### Looking through crystals that contain gallium for a given Fermi velocity

Our task is to find, among 9 crystals that contain gallium, a crystal with a Fermi velocity of 7.06 ×10⁵ m/s, within 0.20 ×10⁵ m/s. Each candidate gets its own LDA calculation in Quantum ESPRESSO 7.5. We take the crystal structures as relaxed beforehand with PBE, and compute everything here on top of them.

The table gives the mean atomic mass of each candidate, which we know from the start:

```
candidate             mean atomic mass (u)
LiGa2Ru (Heusler)                     61.9
AlGaBiN (Pmm2)                        79.9
GaFe3 (Fm-3m)                         59.3
GaCuO2 (P3m1)                         41.3
GaAuO2 (P3m1)                         74.7
Ga2Pt (antifluorite)                 111.5
GaAgO2 (P3m1)                         52.4
MnGa (P4/mmm)                         62.3
Ga2SbN (P3m1)                         68.8
```

If we look at earlier results for crystals that contain gallium, a higher mean atomic mass mostly comes with a higher Fermi velocity. We choose the next candidate with that in mind.

We try GaCuO2 first and find 1.36 ×10⁵ m/s. That is too low, so we pick a crystal with a higher mean atomic mass: AlGaBiN, at 79.9 u, which gives 6.94 ×10⁵ m/s. So this is the crystal we are looking for, and we stop after two runs.